Aim: among 10 crystals of space group P3m1, find one with a mean nearest-neighbour distance of 1.885 Å, within 0.030 Å. Candidates are calculated one by one with PBEsol in VASP. The table gives the known mean atomic mass for every candidate.

```json
[
  {"candidate": "Si2GeC3", "mean atomic mass (u)": 27.5},
  {"candidate": "Si3Sn13", "mean atomic mass (u)": 101.7},
  {"candidate": "ZrHfVS6", "mean atomic mass (u)": 57.0},
  {"candidate": "MnFe2Co", "mean atomic mass (u)": 56.4},
  {"candidate": "Hg2TeSe", "mean atomic mass (u)": 151.9},
  {"candidate": "ScAl2In3N6", "mean atomic mass (u)": 44.0},
  {"candidate": "Mg3Cd5O8", "mean atomic mass (u)": 47.7},
  {"candidate": "BaSiSb2", "mean atomic mass (u)": 102.2},
  {"candidate": "B3SbAsN", "mean atomic mass (u)": 40.5},
  {"candidate": "NbSiC2", "mean atomic mass (u)": 36.3}
]
```

For crystals of space group P3m1, earlier results suggest that the mean nearest-neighbour distance is mostly larger where the mean atomic mass is higher, so the choice follows the mean atomic mass. The search starts with NbSiC2, which gives 1.962 Å. The result is too high. Next comes Si2GeC3, whose mean atomic mass is lower (27.5 u). It gives 1.896 Å. The result meets the target of 1.885 Å, which ends the search with this crystal.